## Finding the strain along [1-100] under uniaxial stress that gives ZrHfS4 (P-3m1) a chosen band gap

At what strain along [1-100] under uniaxial stress does the band gap of ZrHfS4 (P-3m1) reach 0.688 eV, within 0.005 eV? We answer this with calculations using PBE+D3(BJ) in VASP 6.6.1. Only the following settings are available for runs: -2.4, -1.6, -0.8 and 0 %.

We begin at 0 % and obtain 0.717 eV. The result at the extreme setting exceeds the target, which leaves settings on a single side. Of these, -1.6 % is the next to run, and it returns 0.659 eV. Drawing a straight line through the last two results, we expect the target near -0.80 %. We run at -0.8 %, the closest setting available, and obtain 0.689 eV. The value falls within the tolerance, so no further runs are needed. In all, the search took three runs.